**Searching crystals of space group Imm2 for a given density of states near the Fermi level**

Among 12 crystals of space group Imm2, the search looks for one with a density of states near the Fermi level of 0.18 states/eV per atom (within 0.01 states/eV per atom). Each candidate is calculated separately with GFN1-xTB in tblite. For each candidate, the volume per atom is already known from previous calculations. These values are listed below.

| candidate | volume per atom (Å³) |
|---|---|
| Ge9Sn | 24.99 |
| Si4GeSnC4 | 13.23 |
| B4AsN3 | 10.32 |
| Ti2SeS | 16.77 |
| TaSi4C5 | 11.79 |
| B3SbN4 | 13.38 |
| Si4Ge2PbC3 | 17.03 |
| SiGe8C | 21.58 |
| GeC | 14.56 |
| Ge9Pb | 25.73 |
| Si4Ge4SnC | 20.82 |
| Si3Ge2C | 18.22 |

Within crystals of space group Imm2, previous results show an opposite trend between the two properties: as the volume per atom increases, the density of states near the Fermi level mostly decreases. The next candidate is chosen with this in mind.

Si3Ge2C is calculated first, with a result of 0.05 states/eV per atom. To bring the result up, the search picks a crystal with a smaller volume per atom: Si4Ge2PbC3 (17.03 Å³). It gives 0.18 states/eV per atom. With this result the search is complete. It took two runs in total.